Among 11 crystals that contain copper, the task is to identify a crystal whose Fermi velocity equals 11.024 ×10⁵ m/s within 0.300 ×10⁵ m/s. Each candidate in turn is calculated with TPSS in VASP. Structural relaxation had been carried out with r2SCAN before the properties were calculated. The mean atomic mass of every candidate is already known and is listed in the following table.

| candidate | mean atomic mass (u) |
|---|---|
| CuPd2Ge (Heusler) | 87.3 |
| NiCuRu (Imm2) | 74.4 |
| ZrCu (CsCl type) | 77.4 |
| AlCuAgPt (Pmmm) | 98.4 |
| Cu2PdSn (Heusler) | 88.1 |
| Cu2AgSn (Heusler) | 88.4 |
| CuSbS2 (R3m) | 62.4 |
| CuPd2Sn (Heusler) | 98.8 |
| CuBiTe2 (R-3m) | 131.9 |
| InCuPd2 (Heusler) | 97.8 |
| Cu2AuSn (Heusler) | 110.7 |

The choice was guided by a trend seen in earlier results for crystals that contain copper, namely that a higher mean atomic mass mostly comes with a higher Fermi velocity.

As a starting point, AlCuAgPt is calculated, giving a Fermi velocity of 7.276 ×10⁵ m/s. Since the result lies below the target, the next candidate should have a higher mean atomic mass. This is Cu2AuSn, with 110.7 u, and its calculation gives 11.047 ×10⁵ m/s. This value meets the target within the tolerance, so this crystal is the one being looked for.